We determine the biaxial strain in the (0001) plane for which the mean nearest-neighbour distance of VPt2Te2Se4 (P-3m1) comes to 2.5895 Å, within 0.0020 Å, by a sequence of calculations with PBE+D3(BJ) in VASP 6.6.1. At settings other than -2, -1, 0, +1 and +2 %, no runs could be done.

At 0 %, the first calculation yields 2.5811 Å. The current result is too low, and stretching a crystal usually moves its atoms apart. This fixes the side on which the next setting is chosen. At +2 % the calculation gives 2.5977 Å. Drawing a straight line through the two most recent results gives an estimate of about +1.0 %. At the nearest available setting, +1 %, the value is 2.5893 Å. Since this value satisfies the tolerance, the search terminates after three runs.